Target: a volume per atom of 15.236 Å³ for Pt6Si2Ge (P-62m), tolerance 0.009 Å³. Variable: biaxial strain in the (0001) plane. Calculations: PBE in GPAW. The set of permitted settings is -2, -1, 0, +1 and +2 %. Runs outside this set are not possible.

Starting at 0 %, the calculation gives 15.257 Å³. Stretching a crystal usually gives it more volume. With the value too high, this points to −1 % as the next setting. Result: 15.210 Å³. The results for the adjacent settings −1 % and 0 % enclose 15.236 Å³, yet each lies outside the tolerance. The closest result belongs to 0 % and amounts to 15.257 Å³. Joining the two results by a straight line gives an estimate of about −0.4 % for the target.